Question: which of the 9 crystals that contain oxygen has a density of 2.22 g/cm³, within 0.20 g/cm³? The density is calculated with PBE in the unnamed code, one candidate at a time. Already available for all candidates is the mean atomic mass:

| candidate | structure | mean atomic mass (u) |
|---|---|---|
| SrTiO | P4/mmm | 50 |
| MgNb2O5 | Cmcm | 36 |
| Co3O | Cu3Au type | 48 |
| Si4O | Pmmm | 26 |
| WO | CsCl type | 100 |
| NiO | P4/mmm | 37 |
| BaMgTiO3 | Cm | 43 |
| Sn2Te3O | R-3m | 106 |
| Ca2Ag2O | Fd-3m | 62 |

Trend for crystals that contain oxygen from earlier results: higher mean atomic mass, mostly higher density. The candidates are chosen accordingly.

First candidate: Ca2Ag2O, with a density of 4.01 g/cm³.

Above the target, so the choice moves to a lower mean atomic mass. Co3O (48 u) gives 7.35 g/cm³.

The result for Co3O moved away from the target, against the rule of thumb. So mean atomic mass is not all that counts. The search continues. Since the last result is too high, the next candidate has a lower mean atomic mass: Si4O, at 26 u, giving 2.32 g/cm³.

The target is 2.22 g/cm³, and this crystal meets it. Total: three runs.